We want the share of O replaced by S at which Y2O3 (Pbcn) has a mean nearest-neighbour distance of 2.69 Å. A deviation of up to 0.02 Å is acceptable. The calculations use PBEsol in the unnamed plane-wave code. The calculations are limited to the settings 0, 16.7, 50, 83.3 and 100 %.

We begin at 16.7 %. The result is 2.24 Å. This is too low. One run alone does not tell us which way to go, so we try 50 %. It gives 2.30 Å. We are closer, but still short of the target. We push on to 83.3 % and get 2.48 Å. We keep going in the same direction, to 100 %. The value there is 2.69 Å. The result agrees with the target 2.69 Å within the tolerance. We stop after four runs.